The objective was an ionisation energy of 4.98 eV (tolerance 0.01 eV) for MgTe (rock salt), adjusted through the thickness of a film with (110) faces. Runs were done in VASP 6.6.1 with r2SCAN. The available runs covered 4.2, 8.4, 12.5 and 16.7 Å, and nothing in between or beyond.

Run one was done at 8.4 Å and gave 5.07 eV. The first value was above the target. A probe at 12.5 Å was made next and yielded 4.98 eV. That value lay within the tolerance, and the search was closed.